**Selecting one of the crystals of three elements by its refractive index at 589 nm with excitons**

The aim is to find, among 9 crystals of three elements, one with a refractive index at 589 nm with excitons of 1.972 ± 0.020. Candidates are calculated one by one with HSE06+BSE in VASP 6.6.1. Structures were taken from an earlier relaxation with r2SCAN+D3(BJ).

The table below gives the known mean atomic mass for each candidate.

```
candidate        mean atomic mass (u)
AgC2N3 (Cmcm)                    29.0
CuC2N3 (Cmcm)                    21.6
InH2N (P3m1)                     32.7
AuC2N3 (Cmcm)                    43.8
ZrMo2O8 (C2/m)                   37.4
GaH2N (P3m1)                     21.4
LiC2N3 (Cmcm)                    12.2
AlH2N (P3m1)                     10.8
ZnH6C2 (P2_1/c)                  10.6
```

For crystals of three elements, a higher mean atomic mass mostly goes with a higher refractive index at 589 nm with excitons. The choice of candidate follows this.

First candidate: CuC2N3. Result: 2.435. The value is above the target, so we pick a lower mean atomic mass. AlH2N has 10.8 u and gives 1.959. This meets the target of 1.972. The search ends here.